We have 13 crystals of space group P-6m2 and want the one with an elastic constant C44 of 19 GPa, allowing 3 GPa. The elastic constant C44 is calculated with MACE-MPA-0 in MACE 0.3.16 for one candidate at a time. The following table shows the mean nearest-neighbour distance for all candidates, known from earlier calculations.

```json
[
  {"candidate": "Au2PtIr", "mean nearest-neighbour distance (Å)": 2.7980},
  {"candidate": "Ti12Zn2TlSn", "mean nearest-neighbour distance (Å)": 2.8886},
  {"candidate": "Co2NiCu", "mean nearest-neighbour distance (Å)": 2.4846},
  {"candidate": "Ru4GeSn", "mean nearest-neighbour distance (Å)": 2.5628},
  {"candidate": "MgIn2SiO6", "mean nearest-neighbour distance (Å)": 1.9290},
  {"candidate": "Lu2Se2S", "mean nearest-neighbour distance (Å)": 2.7330},
  {"candidate": "Cr3Fe3Bi2", "mean nearest-neighbour distance (Å)": 2.5683},
  {"candidate": "Sc3Mn3Sn2", "mean nearest-neighbour distance (Å)": 2.8437},
  {"candidate": "TiTa8AlC6", "mean nearest-neighbour distance (Å)": 2.2833},
  {"candidate": "TiMo3N4", "mean nearest-neighbour distance (Å)": 2.1469},
  {"candidate": "Ti4ZnPbC2", "mean nearest-neighbour distance (Å)": 2.3341},
  {"candidate": "YSc2AlO6", "mean nearest-neighbour distance (Å)": 2.0340},
  {"candidate": "Nb4CrN5", "mean nearest-neighbour distance (Å)": 2.1995}
]
```

We pick candidates with one trend in mind. In earlier results for crystals of space group P-6m2, a larger mean nearest-neighbour distance mostly came with a lower elastic constant C44.

The first candidate is MgIn2SiO6, and its elastic constant C44 comes out as 73 GPa. Too high. Next is Ti4ZnPbC2, whose mean nearest-neighbour distance is larger, at 2.3341 Å. Its result is 72 GPa. That is too high, so the next candidate should have a larger mean nearest-neighbour distance: Au2PtIr, with 2.7980 Å. It gives 17 GPa. This is within the tolerance, so this crystal is the one we were looking for.